Effective electron mass across crystals of space group R3m: finding a match to the target

Here 9 crystals of space group R3m are screened for an effective electron mass of 0.289 mₑ, with a tolerance of 0.020 mₑ, by calculating one candidate after the other with PBE in Quantum ESPRESSO 7.5. Earlier calculations already give the minimum direct gap for every candidate, as listed here:

| candidate | minimum direct gap (eV) |
|---|---|
| GeSnN2 | 1.532 |
| Al4Sb2AsP | 0.396 |
| Be3CdSe3S | 2.586 |
| Zn6HgTe7 | 0.370 |
| BaSrSO | 2.536 |
| Ga5As2P3 | 0.790 |
| Al3In2As3P2 | 0.729 |
| Zn3Cd5SeS7 | 1.045 |
| HfSi6C7 | 1.407 |

In earlier results for crystals of space group R3m, those with a larger minimum direct gap have mostly had a larger effective electron mass as well, and this guides the choice here. First up is BaSrSO, with a result of 0.495 mₑ. Being too high, this calls for a candidate with a minimum direct gap that is smaller. GeSnN2, at 1.532 eV, gives 0.307 mₑ. This crystal fits the requirement, so no further candidates need to be checked.